To identify a crystal with a density of states near the Fermi level of 1.020 states/eV per atom (tolerance 0.030 states/eV per atom) among 13 crystals of the Cu3Au type, AM05 calculations were run in Quantum ESPRESSO 7.5 for one candidate at a time.

Earlier calculations had given the mean nearest-neighbour distance of every candidate. These values are collected in the following table.

| candidate | mean nearest-neighbour distance (Å) |
|---|---|
| Cu3Au | 2.62 |
| MnPt3 | 2.73 |
| FeCo3 | 2.46 |
| ZnAg3 | 2.82 |
| MnNi3 | 2.47 |
| ZnAl3 | 2.81 |
| Zr3Al | 3.06 |
| VPt3 | 2.73 |
| FePt3 | 2.72 |
| ZnPt3 | 2.73 |
| Mg3Al | 3.09 |
| FePd3 | 2.71 |
| AgPt3 | 2.78 |

Earlier results for crystals of the Cu3Au type had shown a tendency for those with a larger mean nearest-neighbour distance to have a lower density of states near the Fermi level, and the search made use of this.

Starting with MnPt3, we obtained 0.821 states/eV per atom. As the last result was too low, the search moved to a smaller mean nearest-neighbour distance and took FePd3 (2.71 Å), giving 0.870 states/eV per atom. Since the value fell short of the target, the next candidate had a smaller mean nearest-neighbour distance. This was Cu3Au (2.62 Å), which gave 0.256 states/eV per atom. For Cu3Au, the value moved away from the target in spite of the rule of thumb. Other factors besides the mean nearest-neighbour distance evidently played a role, and further candidates were calculated. The next candidate, FeCo3, was chosen for its smaller mean nearest-neighbour distance of 2.46 Å, because the previous value was too low. It gave 1.026 states/eV per atom. This crystal was therefore the one sought, and the search ended.